### A target change in volume per atom among point defects in crystals that contain phosphorus

Which of 15 point defects in crystals that contain phosphorus has a change in volume per atom of 1.014 %, within 0.200 %? We calculate the change in volume per atom for one candidate at a time with GFN1-xTB in tblite.

The distance to the site's neighbours of every candidate is already known from earlier calculations. The table below collects these values.

```
candidate	crystal structure	defect	mean distance to neighbours (Å)
AlGa3As2P2	Pmm2	16.7% Cd	2.675
Al5InP6	C222	Te-doped, cell of 24 atoms	2.734
InP	rock salt	Bi-doped, cell of 32 atoms	2.732
Al2Ga2AsP3	Fmm2	Cd-doped, cell of 32 atoms	2.663
B6P5N	Cm	20% S	2.026
Ga3As2P	P3m1	5.56% Bi, +0.5% biaxial strain in the (0001) plane	2.634
Al3Ga2As3P2	Cm	12.5% S	2.450
Al2GaInP4	P-4m2	25% Bi	2.683
B3AsP2	Imm2	Sn-doped, cell of 30 atoms	2.180
Al3InP4	P-4m2	Pb-doped, cell of 32 atoms	2.686
Al7As5P2	R3m	Be-doped, cell of 42 atoms	2.301
Al2Ga5As6P	R3m	Te-doped, cell of 42 atoms	2.746
In6As5P	P3m1	Se-doped, cell of 48 atoms	2.683
Al5GaAs2P4	Cm	12.5% C	2.100
AlP	wurtzite	Zn-doped, cell of 36 atoms	2.555
```

The choice is guided by earlier results for point defects in crystals that contain phosphorus: those whose distance to the site's neighbours is larger mostly have a change in volume per atom that is larger.

Starting with B6P5N with 20% S, the calculation gives 0.353 %. Too low, so a larger distance to the site's neighbours is called for. The next choice is Al5GaAs2P4 with 12.5% C, at 2.100 Å, and it yields -3.919 %. The outcome for Al5GaAs2P4 with 12.5% C runs against the rule of thumb, so the distance to the site's neighbours cannot be all that matters. We proceed with the remaining candidates. With the result below the target, we try Al3Ga2As3P2 with 12.5% S, whose distance to the site's neighbours of 2.450 Å is larger. Its result is 0.930 %. This crystal fits the target of 1.014 %, which ends the search.